At which shear strain ε_xz does the energy above the undeformed crystal of Sc (hcp) reach 1.1 meV/atom, within 0.2 meV/atom? We answer this with PBEsol calculations in the unnamed code. Only the settings +0.29, +0.57, +0.86, +1.14, +1.43, +1.71 and +2 % are available, so the search is limited to these values.

We start at +2 % and get 3.8 meV/atom.

The value so far is too high. Since the energy rises as the crystal is deformed further, we move to +1.43 %, which gives 1.9 meV/atom.

This moved in the right direction, though not far enough. The next run is further on, at +1.14 %, and gives 1.2 meV/atom.

That result is close enough to the target of 1.1 meV/atom, and we stop after three runs.